Which of 9 crystals of space group R-3m has a shear modulus of 256.9 GPa, to within 8.0 GPa? We calculate the shear modulus with PBEsol in Quantum ESPRESSO, one candidate at a time.

The mean nearest-neighbour distance of each candidate is known from earlier calculations and is listed below.

```
candidate  mean nearest-neighbour distance (Å)
YTlSe2                                  2.9492
Ti2NbB6                                 1.9613
Zr2TaB6                                 2.0232
YTlS2                                   2.8373
RbScSe2                                 2.8751
KScO2                                   2.2755
SrMgTe2                                 3.0683
YTlTe2                                  3.1408
Li4NCl                                  2.0668
```

To choose the next candidate, we use a trend seen in earlier results for crystals of space group R-3m: where the mean nearest-neighbour distance is larger, the shear modulus is mostly lower.

We begin with YTlS2, for which the calculation gives 29.5 GPa. The value lies below the target. Moving to a smaller mean nearest-neighbour distance, we calculate Zr2TaB6, whose mean nearest-neighbour distance is 2.0232 Å, and get 233.3 GPa. This is too low, so we turn to a crystal with a smaller mean nearest-neighbour distance: Ti2NbB6, whose mean nearest-neighbour distance is 1.9613 Å. It gives 253.9 GPa. This is our crystal: Ti2NbB6 gives 253.9 GPa, which meets the target of 256.9 GPa. The search took three runs.